**Strain normal to the plane of AlGa3SbAs2P (Pm) as a function of biaxial strain in the (001) plane**

The target is a strain normal to the plane of 0.516 % ± 0.100 % for AlGa3SbAs2P (Pm). The required biaxial strain in the (001) plane is found from GFN1-xTB runs in tblite. The accessible settings are restricted to -1.5, -0.75, +0.75 and +1.5 %.

The run at +1.5 % returns -1.014 %. The current value is too low, and a crystal that is stretched in a plane usually gets thinner across it. The search therefore moves to -0.75 %, with 0.546 %.

This meets the target of 0.516 % within tolerance, ending the search after two runs. Between the runs, interpolation gives about -0.707 % for exactly 0.516 %.